# Matching the distance to the site's neighbours of WSiC2 (P6_3mc) to a target value through the share of Si replaced by Bi

At which share of Si replaced by Bi does the distance to the site's neighbours of WSiC2 (P6_3mc) come to 2.469 Å, within 0.030 Å? This is determined with LDA in the unnamed code. No settings other than 0, 5.56, 12.5 and 25 % were considered in the runs.

The first calculation, at 0 %, results in 1.878 Å. The first run was made at the extreme setting and gave a value that is too low, so only settings on one side remain. The next run, at 5.56 %, gives 2.250 Å. The last step went the right way but not far enough, so 12.5 %, further on, is tried next. It gives 2.252 Å. Since the last step fell short, the setting is moved further in the same direction, to 25 %. This yields 2.455 Å. The target is thus met within the tolerance after four runs.